# Choosing the strain along [100] under uniaxial stress for a target uniaxial stress in Hf3SnO8 (Pmm2)

Our goal here: a uniaxial stress of 1.9 GPa for Hf3SnO8 (Pmm2), within 0.4 GPa, by choosing the right strain along [100] under uniaxial stress. All runs are done with PBE in VASP. Runs can only be done at the following settings: -2, -1, +1 and +2 %.

Starting at -2 %, we obtain -3.8 GPa.

The result so far is too low. Since more stretching needs more tensile stress, the next run uses +1 %, which gives 1.7 GPa.

This value is close enough to the target, and we stop after two runs.